# Tuning TaS2 (R-3m) to a wanted Fermi velocity by varying the strain along [11-20] under uniaxial stress

At what strain along [11-20] under uniaxial stress does TaS2 (R-3m) reach a Fermi velocity of 5.650 ×10⁵ m/s, to within 0.020 ×10⁵ m/s? Calculations with r2SCAN+rVV10 in VASP can settle this. Before these calculations, the structures had been relaxed with a different method, r2SCAN+D3(BJ). For this one, runs can be done at -3, -2, -1 and 0 % and nowhere in between.

At 0 % the result is 5.335 ×10⁵ m/s.

Since the opening run sat at an extreme of the available settings and fell short, there is only one direction left to go. The next choice is therefore -2 %, which gives 5.545 ×10⁵ m/s.

Fitting a straight line to the last two runs suggests -3.0 %. The closest setting on offer is -3 %, and the result is 5.659 ×10⁵ m/s.

That meets the target within the tolerance, and the search ends here.